For VW3MoC4N (Cm), the strain along [100] under uniaxial stress is sought that gives a density of 12.481 g/cm³, with a tolerance of 0.009 g/cm³. All runs use r2SCAN in VASP 6.6.1. Calculations can be carried out at the following settings only: 0, +0.75, +1.5 and +2.25 %.

At +2.25 % the first result is 12.301 g/cm³. At this stage the result is too low, and stretching a crystal usually lowers its density. Setting +1.5 % is therefore run next. It gives 12.359 g/cm³. The last two runs, joined by a straight line, place the target at about -0.08 %. At 0 %, the nearest setting available, the result is 12.475 g/cm³. With 12.475 g/cm³, the run at 0 % satisfies the target, so the search stops here after three runs.

The table below records every run in the sequence in which it was made.

```
strain (%)  density (g/cm³)
2.25                 12.301
1.5                  12.359
0                    12.475
```